The question is which share of Nb replaced by Ti brings the lattice parameter a of LiNb (CsCl type) to 3.139 Å, within 0.002 Å. Calculations with PBEsol in the unnamed plane-wave code answer it. Runs are possible only at 0, 25, 50, 75 and 100 %.

First setting: 0 %. Result: 3.092 Å. The first setting lay at the edge of the range. The resulting value was too low. The search could only continue in one direction. It continued with 25 %. The value there is 3.095 Å.

The result moved toward the target but did not reach it. A further step, to 75 %, gives 3.116 Å. The value improved but still misses the target. The search moves on to 100 % and gets 3.139 Å. The result lies within the tolerance. No further runs are needed.